# Finding the number of layers that gives GaSe (R3m) a chosen minimum direct gap

For GaSe (R3m), the question is which number of layers brings the minimum direct gap to 1.996 eV within 0.050 eV. Calculations with r2SCAN in GPAW 26.7.0 were used to find out. The geometries come from an earlier relaxation with rev-vdW-DF2. Because the available runs cover just 1, 2, 3 and 4 layers, the question can only be answered to the resolution of these settings.

Starting at 4 layers gives a value of 1.592 eV.

The first run used the setting at one end of the available range, and the value it gave was too low. This meant that only the settings on one side of it were left to try, so the next run used 2 layers, which gave 1.973 eV. The result is within the tolerance of the target, so the search finished after two runs.